Which biaxial strain in the (001) plane brings the band gap of K4ZnP2 (C222_1) to 1.22 eV, within 0.01 eV? Calculations with RPBE in VASP can answer this. Before these calculations, the structures were relaxed with a different method, r2SCAN. It should be said that the calculations are restricted to 0, +1.5, +3 and +4.5 %.

At 0 %, the calculation gives 1.36 eV.

With the first run at the end of the available range giving a value that is too high, all remaining settings lie on one side of it. Of these, +1.5 % is tried next and gives 1.29 eV.

A straight line through the last two runs reaches the target at about +3.0 %. The nearest available setting is +3 %, which gave 1.22 eV.

This lies within the tolerance, so the search ends here.

The table that follows lists each of the runs described above, in the order in which they were carried out.

```
strain (%),band gap (eV)
0,1.36
1.5,1.29
3,1.22
```